**Tuning the volume per atom of NiO (R-3m) by strain along [1-100] under uniaxial stress**

Goal: a volume per atom of 9.013 Å³ (within 0.005 Å³) for NiO (R-3m), reached by changing the strain along [1-100] under uniaxial stress. Calculations were done with r2SCAN in the unnamed plane-wave code. Only the settings -3, -2, -1 and 0 % were available for the runs.

Starting at -2 %, we obtained 8.952 Å³. Because stretching a crystal usually gives it more volume and the last result was too low, the next setting followed directly: -1 %. Its run gave 8.984 Å³. The last two runs, joined by a straight line, pointed to about -0.1 %. The next run was at 0 %, the nearest available setting, and gave 9.016 Å³. This was close enough to 9.013 Å³, which ended the search after three runs.